The task is to find, among 13 tantalum vacancies, one with a defect formation energy of 3.40 eV, within 0.10 eV. Candidates are calculated one by one with PBE+D3(BJ) in VASP. Earlier calculations give the outward shift of the neighbours for each candidate. The values are listed below.

| candidate | crystal structure | defect | mean outward shift of neighbours (Å) |
|---|---|---|---|
| Ta2WMoSe8 | Pmm2 | Ta vacancy (site 2 of 2), cell of 23 atoms | 0.00 |
| Ta2WMoS8 | Pmm2 | Ta vacancy (site 2 of 2), cell of 23 atoms | 0.03 |
| TaPtSe2S2 | P-3m1 | Ta vacancy, cell of 23 atoms | -0.09 |
| TaWS4 | P-6m2 | Ta vacancy, cell of 23 atoms | 0.02 |
| TaSe2 | P6_3/mmc | Ta vacancy (site 1 of 2), cell of 35 atoms | -0.14 |
| TaSeS | P3m1 | Ta vacancy (site 4 of 4), cell of 35 atoms | 0.49 |
| TaNbSeS3 | P3m1 | Ta vacancy, cell of 23 atoms | 0.05 |
| TaMoSe3S | P3m1 | Ta vacancy, cell of 23 atoms | 0.00 |
| TaSnSe2S2 | P3m1 | Ta vacancy, cell of 23 atoms | 0.00 |
| TaMoSe2S2 | P3m1 | Ta vacancy, cell of 23 atoms | 0.03 |
| TaWSe4 | P-6m2 | Ta vacancy, cell of 23 atoms | -0.01 |
| TaVSe4 | P-6m2 | Ta vacancy, cell of 23 atoms | -0.02 |
| Ta3NbS8 | Imm2 | Ta vacancy (site 1 of 2), cell of 23 atoms | 0.03 |

We rely on a trend seen in tantalum vacancies. There, the defect formation energy is mostly higher when the outward shift of the neighbours is larger. The trend applies only to tantalum vacancies.

The Ta vacancy in TaSe2 is calculated first and gives 1.36 eV. Since the result is too low, the next choice is the Ta vacancy in TaNbSeS3, with a larger outward shift of the neighbours of 0.05 Å. The calculation gives 4.24 eV. The last two results, joined by a straight line, suggest an outward shift of the neighbours of about -0.01 Å. Next is the Ta vacancy in TaWSe4, whose outward shift of the neighbours of -0.01 Å comes nearest. It gives 3.96 eV. A straight line through the two latest results hits the target at an outward shift of the neighbours of roughly -0.13 Å. The best match left is the Ta vacancy in TaPtSe2S2 with -0.09 Å. Its value is 3.37 eV. This is within the tolerance. The search is complete.